### MgTi2O5 (Cmcm): setting the band gap by biaxial strain in the (001) plane

The aim is to find the biaxial strain in the (001) plane at which the band gap of MgTi2O5 (Cmcm) reaches 2.67 eV, to within 0.01 eV. Calculations with PBE in VASP 6.6.1 are used for this. Runs can be performed only at 0, +0.5, +1 and +1.5 %.

First run: 2.78 eV at 0 %. An extreme setting was tried first and gave too high a value. The remaining options all lie on one side, so +1 % comes next: 2.71 eV. From the last two runs, a linear estimate places the target at roughly +1.57 %. The run at +1.5 %, the nearest setting, yields 2.68 eV. That meets the target of 2.67 eV within the tolerance, and the search stops after three runs.